Among 13 films that contain oxygen, we search for an electron affinity of 2.0 eV, with a tolerance of 0.2 eV. The electron affinity is calculated for one candidate after another, with MS2 in VASP 6.6.1. The relaxation of the structures was done beforehand, with r2SCAN. For each candidate, the band gap is already known from earlier calculations. The table shows these values.

```json
[
  {"candidate": "NaMoO3F(010)", "crystal structure": "P2_1/m", "film": "3.7 Å", "band gap (eV)": 4.01},
  {"candidate": "Ca2PbO4(010)", "crystal structure": "Pbam", "film": "9.7 Å", "band gap (eV)": 1.85},
  {"candidate": "NbBiO4(110)", "crystal structure": "Cmc2_1", "film": "3.8 Å", "band gap (eV)": 3.22},
  {"candidate": "MgSb2O6(100)", "crystal structure": "P4_2/mnm", "film": "4.7 Å", "band gap (eV)": 2.16},
  {"candidate": "SiGeO4(010)", "crystal structure": "Cmmm", "film": "6.1 Å", "band gap (eV)": 2.98},
  {"candidate": "ZnWO4(010)", "crystal structure": "P2/c", "film": "11.4 Å", "band gap (eV)": 3.12},
  {"candidate": "MnSeO3(100)", "crystal structure": "Pnma", "film": "12.0 Å", "band gap (eV)": 1.69},
  {"candidate": "YAsO4(110)", "crystal structure": "I4_1/amd", "film": "5.0 Å", "band gap (eV)": 4.03},
  {"candidate": "TaVO5(010)", "crystal structure": "P2_1/m", "film": "9.3 Å", "band gap (eV)": 1.38},
  {"candidate": "Y2O3(0001)", "crystal structure": "P-3m1", "film": "11.6 Å", "band gap (eV)": 4.40},
  {"candidate": "GeSnO4(001)", "crystal structure": "I4_1/a", "film": "5.4 Å", "band gap (eV)": 1.79},
  {"candidate": "Ta2O5(001)", "crystal structure": "C2/c", "film": "8.0 Å", "band gap (eV)": 3.19},
  {"candidate": "SiO2(100)", "crystal structure": "P4_12_12", "film": "7.6 Å", "band gap (eV)": 6.13}
]
```

The choice was guided by earlier results for films that contain oxygen. In that group, those with a larger band gap mostly have a smaller electron affinity.

We start with TaVO5(010). The result is 5.1 eV. Since the result is too high, we look for a larger band gap. Y2O3(0001) has 4.40 eV. Its result is 2.0 eV. The value is close enough to 2.0 eV. This crystal is the answer.